Calculations with LDA, performed in SIESTA, are used to determine the share of Cd replaced by Mg at which the density of Cd3Se2S (Cmc2_1) equals 3.390 g/cm³ to within 0.100 g/cm³. Calculations are available only at the following settings: 0, 33.3, 66.7, 83.3 and 100 %.

At 0 %, the initial calculation yields 5.554 g/cm³.
The initial calculation was made at an extreme setting and produced a value above the target. This leaves only settings on one side, and the search proceeds to 33.3 %, for which the result is 4.726 g/cm³.
The last two results, joined by a straight line, point to about 87 %. Calculation at the nearest available setting, 83.3 %, returns 3.410 g/cm³.
The result lies within the tolerance, so the search is concluded.

The runs described above are listed below in the order in which they were carried out.

| share replaced (%) | density (g/cm³) |
|---|---|
| 0 | 5.554 |
| 33.3 | 4.726 |
| 83.3 | 3.410 |